Determination of the biaxial strain in the (001) plane at which HfGeO4 (Cmmm) attains a target mean nearest-neighbour distance

The question addressed was at which biaxial strain in the (001) plane the mean nearest-neighbour distance of HfGeO4 (Cmmm) attains 1.9466 Å, within 0.0020 Å. It was answered by PBEsol calculations performed with VASP. The accessible settings are restricted to 0, +1, +2 and +3 %, and no runs are possible at any other value.

A first calculation was made at +3 %, yielding 1.9689 Å. A value that is too high has been obtained up to this point. Since stretching a crystal usually moves its atoms apart, the setting +2 % is selected next, and the result is 1.9582 Å. Drawing a straight line through the last two points yields about +0.9 % for the target. The next run was therefore performed at +1 %, giving 1.9472 Å. The tolerance is met, and the search is concluded with three runs in total.

A record of the runs, in the order in which they were made, is given below.

| strain (%) | mean nearest-neighbour distance (Å) |
|---|---|
| 3 | 1.9689 |
| 2 | 1.9582 |
| 1 | 1.9472 |